Which of 14 crystals of space group Pmmm has a volume per atom of 22.500 Å³, within 0.400 Å³? To answer this, the volume per atom is computed for each candidate in turn, with PBE in VASP 6.6.1.

The candidates and their known mean atomic mass are listed below.

```
candidate	mean atomic mass (u)
Cd3SbN	94.60
Al4NiCu2Pt	61.10
ZrWO4F2	47.13
Cu3Pt3Si2	104.01
ZrHfTi2O8	41.12
Fe2Ni5Cu	58.59
HfMoO4F2	47.05
MgCuSO	33.98
Nd3MnGa10	84.63
LiMnFeNi	44.10
Ga2Co3Ag3	79.98
HfGe3F10	41.88
Cs2SnPbI5Cl	126.17
MgZnCu2O4	35.10
```

Previous results for crystals of space group Pmmm show mean atomic mass and volume per atom rising together in most cases, those with a higher mean atomic mass having a larger volume per atom. This was used to direct the search.

For the first candidate, HfGe3F10, the volume per atom comes out as 12.474 Å³. The result lies below the target, so Ga2Co3Ag3, whose mean atomic mass is higher at 79.98 u, is calculated next. It yields 14.562 Å³. Since the result is too low, Cd3SbN is chosen next for its higher mean atomic mass of 94.60 u. Its calculated value is 22.256 Å³. Its value lies within the tolerance, and it is thus the crystal sought.